**Tuning the volume per atom of PtSi (Pnma) by share of Si replaced by Ge**

Runs with PBE in CP2K search for the share of Si replaced by Ge that brings the volume per atom of PtSi (Pnma) to 16.6 Å³, within 0.1 Å³. The available settings are 0, 25, 50, 75 and 100 %, and nothing in between can be run.

The first run, at 50 %, gives 16.2 Å³. The value falls short of the target. To find the direction, a second run is made at 0 %. Result: 15.4 Å³.

By a linear estimate, the target lies near 75 %. The next run uses the nearest setting, 75 %, and returns 16.6 Å³. This lies within the tolerance. Done in three runs.